Finding the strain along [111] under uniaxial stress that gives InN (zinc blende) a chosen mean nearest-neighbour distance

In this search, the setting that changes is the strain along [111] under uniaxial stress, and the goal is a mean nearest-neighbour distance of 2.141 Å for InN (zinc blende), within 0.001 Å. All runs use LDA in CP2K. Only the following settings can be computed: -2, -1, 0, +1 and +2 %.

We begin at 0 %, which gives 2.149 Å. With the current result too high, physics offers a clear hint: stretching a crystal usually moves its atoms apart. Following that hint, the search moves to −1 %, which gives 2.143 Å. Still short of the target, we push on to −2 %. The run there yields 2.137 Å. Two adjacent settings, −2 % and −1 %, produce results on opposite sides of 2.141 Å, but both are too far from it to count. The search therefore finds no suitable setting. The closest result belongs to −1 %, at 2.143 Å, and linear interpolation between the two puts the target near −1.3 %.